### Search among crystals that contain tellurium for a target band gap

Among 12 crystals that contain tellurium, a band gap of 2.157 eV (tolerance 0.100 eV) is sought. Each candidate is calculated in turn with LAK using VASP. Earlier calculations give the mean nearest-neighbour distance of each candidate:

```
candidate    structure  mean nearest-neighbour distance (Å)
Sc2TeO2         I4/mmm                               2.3604
BaMgTe4         P2_1/c                               2.9699
Sr2MgTeO6        Fm-3m                               2.1115
Zr6FeTeS           P-6                               2.7419
Ba2WTeO8           I-4                               1.9742
MgTe       zinc blende                               2.8228
Sr2WTeO8           I-4                               1.9486
Mg4TeS3             Cm                               2.4977
ZnTe            P6_422                               2.7462
MgCdTe2          P-4m2                               2.8442
GeTe         rock salt                               3.0545
La2TeO6            R-3                               2.0294
```

For crystals that contain tellurium, previous results link a larger mean nearest-neighbour distance to a smaller band gap in most cases, which informs the next choice. For BaMgTe4, the first candidate, the band gap comes out as 1.531 eV. Too low. The next choice is MgTe, whose mean nearest-neighbour distance is smaller at 2.8228 Å. It yields 3.205 eV. The straight line through the last two results reaches the target at a mean nearest-neighbour distance of about 2.9149 Å, and MgCdTe2 (2.8442 Å) is closest among those left. It gives 2.003 eV. After three runs, no match was found. The results so far and the rule that guided the search place the wanted mean nearest-neighbour distance between 2.8228 Å and 2.8442 Å, and no untried candidate falls in that range. The closest result was that of MgCdTe2, at 2.003 eV.